### Selecting from crystals that contain bismuth by maximum zone-centre phonon frequency without LO shift

The task is to find, among 11 crystals that contain bismuth, the one with a maximum zone-centre phonon frequency without LO shift of 274 cm⁻¹ within 10 cm⁻¹. Calculations with PBEsol in VASP treat the candidates one by one.

The candidates and their known mean atomic masses are as follows.

| candidate | structure | mean atomic mass (u) |
|---|---|---|
| KBiTe2 | R-3m | 126 |
| AuSnBi | P3m1 | 175 |
| KBiF4 | R-3m | 54 |
| La2Pd2Bi | P4/mbm | 140 |
| ScBiO3 | R3c | 60 |
| Cu3Bi2 | P-3m1 | 122 |
| Ga2BiP | I-42d | 95 |
| LiBi | P4/mmm | 108 |
| Cu3Bi | Fm-3m | 100 |
| Na3Bi | P6_3/mmc | 69 |
| Al3GaBiAs3 | R3m | 73 |

Earlier results for crystals that contain bismuth show that those with a higher mean atomic mass mostly have a lower maximum zone-centre phonon frequency without LO shift. This guides the choice of candidates.

1. The search starts with Cu3Bi2, whose maximum zone-centre phonon frequency without LO shift comes out at 182 cm⁻¹.
2. Too low. A candidate with a lower mean atomic mass follows, namely Ga2BiP at 95 u, and yields 342 cm⁻¹.
3. The last two results, joined by a straight line, point to a mean atomic mass of about 106 u. LiBi (108 u) lies nearest and gives 269 cm⁻¹.

This matches the target of 274 cm⁻¹, and the search ends after three runs.